Searching chromium-doped crystals for a target maximum gap near the Fermi level

Using r2SCAN in the unnamed code, we calculate the maximum gap near the Fermi level of 9 chromium-doped crystals one at a time until we find one that reaches 1.347 eV within 0.030 eV.

Before starting, we list the distance to the site's neighbours of each candidate, which is known from earlier calculations.

```
candidate,crystal structure,defect,mean distance to neighbours (Å)
SiC,P6_3mc,"Cr-doped, cell of 48 atoms",1.948
MnSnO3,R-3,"Cr-doped, cell of 40 atoms",2.004
SnSiO4,Cmmm,"Cr-doped, cell of 24 atoms",1.928
Rb4Ni3Pd3S8,C2,"Cr-doped, cell of 36 atoms",2.374
CuInS2,I-42d,"Cr-doped, cell of 40 atoms",2.436
GaN,zinc blende,"Cr-doped, cell of 54 atoms",1.954
Cs2SnCl6,Fm-3m,"Cr-doped, cell of 36 atoms",2.307
BiFeO3,R3c,"Cr-doped, cell of 30 atoms",1.995
ZnS,P6_3mc,"Cr-doped, cell of 32 atoms",2.381
```

Within chromium-doped crystals, earlier results show that a smaller maximum gap near the Fermi level is mostly found together with a larger distance to the site's neighbours, and we let this guide the choice.

The search opens with Cr-doped SnSiO4, whose calculated maximum gap near the Fermi level is 1.492 eV.

Since the result is too high, Cr-doped BiFeO3 comes next. Its distance to the site's neighbours of 1.995 Å is larger. The calculation gives 1.331 eV.

Since this is within the tolerance of the target, this crystal is the one we were looking for.